Target: an in-plane stress of 2.069 GPa for Ti3MoSi2C6 (C2), with a tolerance of 0.400 GPa. We vary the biaxial strain in the (001) plane and calculate each case with PBEsol in the unnamed code. The settings we can actually compute are -2, -1, +1 and +2 %, and no others.

Run one, at -2 %: -3.752 GPa. So far the result is too low. The physics helps here: more stretching needs more tensile stress. Following that, we run +1 % and obtain 1.903 GPa. This is close enough to 2.069 GPa, within the tolerance. The search ends after two runs.